Which biaxial strain in the (10-10) plane gives Ti2GeC (P6_3/mmc) a density of 5.66 g/cm³, allowing 0.01 g/cm³? The answer comes from calculations with HSE03, run in the unnamed code. Runs can only be done at 0, +0.5, +1 and +1.5 %. Nothing in between is available.

The search begins at +1.5 %, with a result of 5.57 g/cm³. The value so far is too low. Since stretching a crystal usually lowers its density, the next run moves to +1 %, which gives 5.61 g/cm³. A straight line through the two latest runs crosses the target at about +0.38 %. The run at +0.5 %, nearest to this, gives 5.66 g/cm³. That is close enough to the target of 5.66 g/cm³, so the search stops here after three runs.